Question: which of the 11 elemental crystals reaches an elastic constant C12 of 11.6 GPa, within 2.0 GPa? It is answered by calculating one candidate at a time with PET-OMAD-S in UPET 0.3.1.

Given data: the mean nearest-neighbour distance of every candidate, taken from earlier calculations.

<table>
<tr><th>candidate</th><th>structure</th><th>mean nearest-neighbour distance (Å)</th></tr>
<tr><td>Ba</td><td>fcc</td><td>4.360</td></tr>
<tr><td>Mg</td><td>fcc</td><td>3.170</td></tr>
<tr><td>Sn</td><td>fcc</td><td>3.338</td></tr>
<tr><td>Rb</td><td>bcc</td><td>4.787</td></tr>
<tr><td>Ca</td><td>bcc</td><td>3.733</td></tr>
<tr><td>Sr</td><td>fcc</td><td>4.189</td></tr>
<tr><td>K</td><td>bcc</td><td>4.509</td></tr>
<tr><td>Se</td><td>P3_221</td><td>2.440</td></tr>
<tr><td>Na</td><td>hcp</td><td>3.717</td></tr>
<tr><td>Si</td><td>I4/mmm</td><td>2.339</td></tr>
<tr><td>In</td><td>P6/mmm</td><td>3.018</td></tr>
</table>

For elemental crystals, earlier results suggest that a larger mean nearest-neighbour distance mostly comes with a lower elastic constant C12. The candidates are picked with this in mind. The search begins with Mg, which gives 34.0 GPa. To bring the value down, Ca is taken next, since its mean nearest-neighbour distance is larger (3.733 Å). The result is 16.0 GPa. Too high. Next is Sr, chosen for its larger mean nearest-neighbour distance of 4.189 Å, and it gives 10.0 GPa. This is the crystal that was looked for, so the search ends here.